I searched for the biaxial strain in the (010) plane at which the calculated strain normal to the plane of AlB2N3 (Cmc2_1) equals 0.4 % within 0.1 %. All runs used MACE-MPA-0 in MACE 0.3.16. I could run the calculations only at the following settings: -1.6, -0.8, +0.8 and +1.6 %.

The first run, at +0.8 %, gave -0.4 %.

It is known that a crystal that is stretched in a plane usually gets thinner across it. Because the current value was too low, this pointed to -1.6 % as the next setting, and the run there gave 0.9 %.

According to a linear estimate, the target lies at about -0.68 %. The run at -0.8 %, as close to this as the settings allow, gave 0.4 %.

Since this value lies within the tolerance, no further runs were needed, and the search took three runs in total.